The search determines the strain along [010] under uniaxial stress at which the band gap of SiO2 (C222_1) reaches 5.53 eV to within 0.01 eV, using PBE+D3(BJ) calculations in VASP. Structural relaxation preceded the calculations and was done with PBEsol. The computed data cover only the settings 0, +1.5, +3 and +4.5 %.

The search starts at 0 %, with 5.61 eV.

The next run uses +3 % and gives 5.50 eV. It lies on the only remaining side, because the first run, at an extreme setting, was too high.

A linear estimate places the target at about +2.2 %. The run at the nearest setting, +1.5 %, yields 5.55 eV.

The target of 5.53 eV lies between the results for the adjacent settings +1.5 % and +3 %, neither of which is within the tolerance. The search therefore ends without a match. The nearest result, 5.55 eV, belongs to +1.5 %, and linear interpolation places the target at about +2.1 %.